The aim is to find the share of Sr replaced by Ca that brings the transverse speed of sound of Sr (fcc) to 1.773 km/s with a tolerance of 0.020 km/s. Calculations are carried out at the MACE-MPA-0 level in MACE 0.3.16. Runs are available exclusively at 12.5, 62.5, 75 and 100 %, and no intermediate settings were examined.

Starting at 75 %, we obtain 1.886 km/s.

This exceeds the target, and a single run does not indicate the direction of change, so a second run is performed at 100 %, giving 2.044 km/s.

A linear estimate from the two latest runs gives approximately 57 %. Running at the nearest available setting, 62.5 %, yields 1.769 km/s.

Agreement with 1.773 km/s is thus achieved within the tolerance, concluding the search after three runs.